One at a time, 13 crystals of space group P3m1 that contain sulfur are examined with PBEsol in the unnamed plane-wave code to find a crystal whose formation energy comes to −0.1845 eV/atom, within 0.0300 eV/atom.

For each candidate, the mean atomic mass is available in advance, as shown here.

\begin{tabular}{lr}
\hline
candidate & mean atomic mass (u) \\
\hline
ZnS & 48.72 \\
Zn3Cd3Se2S4 & 68.30 \\
Ca4As2S & 48.89 \\
Zn3CdS4 & 54.60 \\
Zn6Te3Se2S & 80.42 \\
Zn6TeSeS4 & 60.59 \\
Hg6TeSeS4 & 128.20 \\
Pb3TeSeS & 143.37 \\
Mg3Cu3SeS5 & 41.90 \\
Zn3PbS4 & 66.45 \\
Hg6SeS5 & 120.23 \\
Zn5HgS6 & 59.99 \\
Cd6TeSeS4 & 84.11 \\
\hline
\end{tabular}

Earlier results for crystals of space group P3m1 that contain sulfur show that those with a higher mean atomic mass mostly also have a higher formation energy, and this guides the choice among the candidates.

The first calculation, for Mg3Cu3SeS5, yields −0.7189 eV/atom. The result falls short of the target, and the search turns to a higher mean atomic mass. The choice is Hg6SeS5, at 120.23 u, which yields −0.1952 eV/atom. That matches the target of −0.1845 eV/atom, so this crystal is the one being looked for.